Calculations with PBE, performed in Quantum ESPRESSO, are used to determine the strain along [100] under uniaxial stress at which PdPtSi2 (Pmn2_1) attains a density of 9.817 g/cm³, within 0.005 g/cm³. Runs are restricted to the settings -4.5, -3, -1.5 and 0 %.

Starting at 0 %, the calculation gives 9.751 g/cm³. At this stage the result was too low. It is known that stretching a crystal usually lowers its density. Accordingly, the search moved to −1.5 %, where the calculated value was 9.779 g/cm³. A linear estimate from the last two runs places the target near −3.5 %. The closest available setting is −3 %, which gives 9.815 g/cm³. This result lies within the tolerance, and the search ended.